Crystals that contain copper: selection by maximum lasting d-shell moment

Which of 10 crystals that contain copper has a maximum lasting d-shell moment of 0.166 μB, within 0.040 μB? To answer this, the maximum lasting d-shell moment is calculated for one candidate at a time with PBEsol+DMFT in w2dynamics. Structural relaxation preceded the calculations and was carried out with PBEsol. The DMFT results are for the paramagnetic state at 600 K.

For each candidate, the maximum instantaneous d-shell moment is known from earlier calculations and is given here.

| candidate | structure | max. instantaneous moment of a d shell (μB) |
|---|---|---|
| ZnCu3O4 | Pm-3m | 0.963 |
| ZnCu3S4 | P-43m | 0.540 |
| ZnCuS2 | P-4m2 | 0.515 |
| CoCu | CsCl type | 1.666 |
| LiCuIr2O6 | R3 | 1.006 |
| BaCu3O4 | Cmmm | 0.905 |
| CuO | rock salt | 0.962 |
| NiCu | P-6m2 | 1.040 |
| Lu2CuO4 | I4/mmm | 0.800 |
| FeCu3Se2S2 | Cmm2 | 2.616 |

Among crystals that contain copper, a larger maximum instantaneous d-shell moment has mostly gone with a larger maximum lasting d-shell moment in earlier results. The choice of candidate follows this. For the first candidate, CoCu, the maximum lasting d-shell moment comes out as 1.126 μB. Too high a result leads to Lu2CuO4, a candidate with a smaller maximum instantaneous d-shell moment (0.800 μB). The calculation gives 0.227 μB. Since the result exceeds the target, the next candidate is ZnCu3S4, with a smaller maximum instantaneous d-shell moment of 0.540 μB. Its result is 0.036 μB. The search ended without a match. Based on the results gathered and the rule that guided the search, the wanted crystal was expected to have a maximum instantaneous d-shell moment between 0.540 μB and 0.800 μB, yet none of the untried candidates fell within that range. The closest result was that of Lu2CuO4, at 0.227 μB.